At which strain along [100] under uniaxial stress would the volume per atom of Ti2CN (P4/mmm) come to 10.00 Å³, within 0.01 Å³? We answered this with PET-OMat-S runs in UPET 0.3.1. The search was limited to the settings for which runs were possible, namely -1, 0, +1 and +2 %.

The search began at −1 %, with a result of 9.82 Å³. +1 % came next and gave 9.94 Å³. It was chosen because the value had been too low and stretching a crystal usually gives it more volume. A straight line through the last two runs reached the target at about +2.0 %. The nearest available setting was +2 %, which gave 10.00 Å³. That result lay close enough to the target of 10.00 Å³, so no further runs were made.